### How the ionisation energy of CaO (rock salt) depends on thickness of a film with (110) faces

At what thickness of a film with (110) faces does the ionisation energy of CaO (rock salt) come to 3.821 eV, to within 0.008 eV? I looked for it with PBE+D3(BJ), run in VASP. The structures were not relaxed with the method used here. That step was done with PBE. I can only run it at 3.4, 6.8, 10.2 and 13.7 Å.

The first run, at 6.8 Å, gives 3.704 eV. This is too low. I needed a second point to see the direction. At 13.7 Å I get 3.646 eV. The last step moved the result away from the target. 3.4 Å, on the opposite side, gives 3.816 eV. This one is within the tolerance. The search is finished.

I have put every run in the table below, in order.

| thickness (Å) | ionisation energy (eV) |
|---|---|
| 6.8 | 3.704 |
| 13.7 | 3.646 |
| 3.4 | 3.816 |